We want the biaxial strain in the (0001) plane at which the minimum optical phonon frequency of CoTe (NiAs type) reaches 78.8 cm⁻¹, within 3.0 cm⁻¹, and we find it with PBE calculations in CP2K. We can only run calculations at -1.5, -0.75, 0, +0.75 and +1.5 %, so those are the settings we have to work with.

At 0 %, our first calculation gives 99.1 cm⁻¹. We need a lower value but can't tell the direction from one run, so we check −1.5 %. It gives 119.8 cm⁻¹. We take a linear estimate through the last two runs: about +1.47 %. The nearest available setting, +1.5 %, gives 73.6 cm⁻¹. With the target trapped between 0 % and +1.5 %, we run +0.75 % next, which gives 88.0 cm⁻¹. Here the search runs out of settings. 78.8 cm⁻¹ sits between what +0.75 % and +1.5 % give, and those two are neighbours, but each falls outside the tolerance. The best we have is +1.5 % at 73.6 cm⁻¹. A straight line between their results crosses 78.8 cm⁻¹ near +1.23 %.